The question addressed by these SevenNet-l3i5+D3(BJ) calculations in SevenNet 0.13.0 is at which biaxial strain in the (010) plane the volume per atom of AlInSbP (Pmm2) equals 27.33 Å³, within a tolerance of 0.05 Å³. Runs can be performed at -1.5, -0.75, 0, +0.75 and +1.5 %, and at no settings in between.

The search begins at 0 %, with a result of 27.07 Å³.

At this point the result is too low. It is known that stretching a crystal usually gives it more volume. This points the search toward +0.75 %, where the value is 27.31 Å³.

The result lies within the tolerance, and the search is complete after two runs.